### Search over pressure for a target density of Pt (fcc)

This search looks for the pressure at which Pt (fcc) reaches a density of 21.61 g/cm³, within 0.02 g/cm³. I ran the calculations with PBEsol in the unnamed plane-wave code. The available settings are limited to 0, 1.5, 3 and 6 GPa, and I have no runs at any other value.

The first run, at 3 GPa, gave 21.76 g/cm³. The last value was too high. Because pressure raises the density, I chose 0 GPa for the next run, and it gave 21.54 g/cm³. From a straight line through the last two runs I expected the target near 1.0 GPa. The run at 1.5 GPa, the nearest setting, gave 21.65 g/cm³. This search stops without a setting that meets the tolerance. The target of 21.61 g/cm³ falls between the results of the adjacent settings 0 GPa and 1.5 GPa, and neither is close enough. The best available is 1.5 GPa, which gave 21.65 g/cm³. A linear estimate between them places the target at about 1.0 GPa.